We want the biaxial strain in the (110) plane at which LaIrSi3 (I4mm) has a volume per atom of 17.67 Å³, to within 0.02 Å³. The runs below use r2SCAN in the unnamed code. Only the settings -2.25, -1.5, -0.75 and 0 % can be used here, so any value in between has to be judged from these runs.

At −0.75 %, the result is 17.98 Å³.

At this point the result is too high. It is known that stretching a crystal usually gives it more volume. Following that, the next run uses −1.5 %, and the value there is 17.82 Å³.

A straight line through the last two runs reaches the target at about −2.20 %. The nearest available setting is −2.25 %, which gives 17.67 Å³.

That meets the target within the tolerance, which ends the search after three runs.